The question considered here is the share of C replaced by Si at which C (diamond) attains a density of 3.4 g/cm³, with a tolerance of 0.1 g/cm³. Calculations with PBEsol, carried out in Quantum ESPRESSO 7.5, are used to answer it. Calculations are available only at 0, 25, 62.5, 87.5 and 100 %.

Starting at 0 %, the calculation gives 3.6 g/cm³.
A value that is too high at the very edge of the range leaves only one direction open. Accordingly, 62.5 % is tried next, with a result of 2.9 g/cm³.
A straight line through the last two runs reaches the target at about 18 %. The nearest available setting lies at 25 %, where the result is 3.4 g/cm³.
This satisfies the tolerance. The search therefore ends, having required three runs in total.